To answer at which biaxial strain in the (001) plane the volume per atom of SrCl2 (fluorite) reaches 29.56 Å³ within 0.06 Å³, runs with LAK in VASP 6.6.1 are carried out. Only the settings 0, +1, +2 and +3 % were available for the runs.

At 0 %, the first run yields 28.72 Å³. It is known that stretching a crystal usually gives it more volume. With the present value too low, the next run therefore uses +2 %, which yields 29.56 Å³. Since this result is close enough to the target of 29.56 Å³, the search ends.